The volume per atom of HfTiN2 (Pmmn) as a function of the biaxial strain in the (001) plane

The question is this. At which biaxial strain in the (001) plane does the volume per atom of HfTiN2 (Pmmn) reach 10.863 Å³, within 0.030 Å³? Calculations with PBEsol in VASP 6.6.1 will answer it. Only the settings -1.5, 0, +1.5 and +3 % can be computed. Values between them are not available.

At 0 %, the starting point, the value is 10.413 Å³. The current value is too low. We recall that stretching a crystal usually gives it more volume. This points to +1.5 % as the next setting, and the calculation gives 10.621 Å³.

A straight line through the two latest results suggests about +3.2 %. Since +3 % is the nearest setting, we run there. It gives 10.843 Å³. The target of 10.863 Å³ is thus met. The search required three runs.

The table below lists all runs described above, in the order in which they were made.

| strain (%) | volume per atom (Å³) |
|---|---|
| 0 | 10.413 |
| 1.5 | 10.621 |
| 3 | 10.843 |